Using MACE-MPA-0 in MACE, we searched for the share of Si replaced by C giving a mean nearest-neighbour distance of 1.62 Å for SiO2 (P4_12_12), to within 0.01 Å. Runs were possible only at 0, 25, 50 and 75 %.

We started at 25 %, which gave 1.53 Å. As the value was too low and the direction unclear, we made a second run at 50 %. The result was 1.43 Å. A linear estimate from the last two runs put the target near 2 %, so we ran at 0 %, the closest setting available. It gave 1.62 Å. This met the target of 1.62 Å within the tolerance after three runs in total.